Finding a crystal with the required formation energy among crystals of space group I4/mmm

The formation energy is to be -3.144 eV/atom, within 0.070 eV/atom, for one of 12 crystals of space group I4/mmm. Candidates are calculated singly with SevenNet-0, using SevenNet.

For reference, earlier calculations provide the mean nearest-neighbour distance of every candidate:

```
candidate   mean nearest-neighbour distance (Å)
Mg5Zn2O7                                  2.126
CaNi2As2                                  2.525
CaFe2As2                                  2.480
CsRb3H2Br2                                3.377
LaNi2Si2                                  2.513
SrNi2As2                                  2.562
Ti2W3                                     2.722
BaNi2P2                                   2.477
MgZn2O3                                   2.144
ScAlTl2F8                                 2.074
CaPd2Si2                                  2.588
BaNi2As2                                  2.583
```

We are guided by earlier results for crystals of space group I4/mmm: where the mean nearest-neighbour distance is larger, the formation energy is mostly higher as well. Candidate 1 is BaNi2P2, with a formation energy of -0.804 eV/atom. The result is too high, so a crystal with a smaller mean nearest-neighbour distance comes next: ScAlTl2F8, with a mean nearest-neighbour distance of 2.074 Å. It gives -3.099 eV/atom. This crystal therefore meets the requirement, which ends the search.